Search among crystals that contain mercury for a prescribed formation energy

The search covers 16 crystals that contain mercury, with the aim of finding a formation energy of −1.453 eV/atom (tolerance 0.060 eV/atom). Candidates were calculated one after another with PBE in GPAW. The mean atomic mass of each candidate, known beforehand, is listed below.

```
candidate    structure  mean atomic mass (u)
HgPbTeS           P3m1                   142
MgZnHgTe3         P3m1                   112
MgHgS2            P3m1                    72
HgPb2S3          P-3m1                   119
NaLiHg           P-6m2                    77
HgPdO2            Pmna                    85
Mn4HgO8           C2/m                    42
MgHg2N2         I4/mcm                    91
MgTiHg6          P-6m2                   159
Mg3HgF8           C2/m                    35
CuAgHgI4          P222                   126
Hg2TeS            R-3m                   140
Zn2HgSn3P6       P-4m2                    73
ZnHg2Te3          Imm2                   142
Hg2PBr             R3m                   128
Zn2Hg2TeSe3       Fmm2                   112
```

Within crystals that contain mercury, earlier results link a higher mean atomic mass to a higher formation energy in most cases. The candidates were chosen on this basis. For MgHg2N2, the first candidate, the calculated formation energy is 1.222 eV/atom. To lower the result, a candidate with a lower mean atomic mass was selected: Mg3HgF8, with 35 u. It gives −2.966 eV/atom. The linear estimate from the last two results is a mean atomic mass of about 55 u. The closest remaining candidate is Mn4HgO8, with 42 u, and it yields −1.455 eV/atom. This crystal is the one sought, and the search ends after three runs.